The thickness of a film with (11-20) faces at which NaBiS2 (R-3m) attains a prescribed surface energy

This search seeks the thickness of a film with (11-20) faces for which the surface energy of NaBiS2 (R-3m) equals 0.418 J/m² within 0.009 J/m². All runs are PBE calculations in the unnamed plane-wave code. Only the settings 4.1, 8.1, 12.2 and 16.3 Å are available for calculation.

Starting at 8.1 Å, the result is 0.349 J/m². This value is too low. One run does not show which way to move, so a second run is made at 4.1 Å. It gives 0.242 J/m². The last step was in the wrong direction. Going the other way, the run at 12.2 Å gives 0.395 J/m². The direction was right, but the step was short. At 16.3 Å, further on, the result is 0.417 J/m². This result matches the target of 0.418 J/m² within the tolerance. The search ends here, after four runs.